Which of 17 crystals that contain oxygen has a band gap of 7.54 eV, within 0.20 eV? I calculate the band gap one candidate at a time with PBEsol+D3 in GPAW 26.7.0. Before these calculations, all structures were relaxed with PBEsol.

Below, I list the known mean atomic mass of every candidate.

| candidate | structure | mean atomic mass (u) |
|---|---|---|
| BeO | wurtzite | 13 |
| CaCO3 | R-3c | 20 |
| InCuO | Cmme | 65 |
| Al3InSn2O8 | Cm | 40 |
| In2Ge2O7 | C2/m | 44 |
| BiO2 | C2/c | 80 |
| KCuH2O2 | C2 | 23 |
| BaBiO3 | C2/m | 79 |
| CuBiTeO | P4/nmm | 104 |
| MgAl2O4 | spinel | 20 |
| Sb2O3 | Pccn | 58 |
| Na2ZnGeO4 | C222_1 | 31 |
| SiGeO4 | P-42_1m | 27 |
| Zn4TeO7 | F-43m | 42 |
| La2SO2 | P-3m1 | 68 |
| SnO2 | I4_1/amd | 50 |
| RbCuH2O2 | C2 | 31 |

Among crystals that contain oxygen, a higher mean atomic mass has mostly gone with a smaller band gap in earlier results. This guides which candidate I try next.

1. First, In2Ge2O7: 2.00 eV.
2. Below the target, so the next candidate should have a lower mean atomic mass. BeO, at 13 u, gives 7.44 eV.

That puts it within the tolerance of the target, so this is the crystal sought, found after two runs.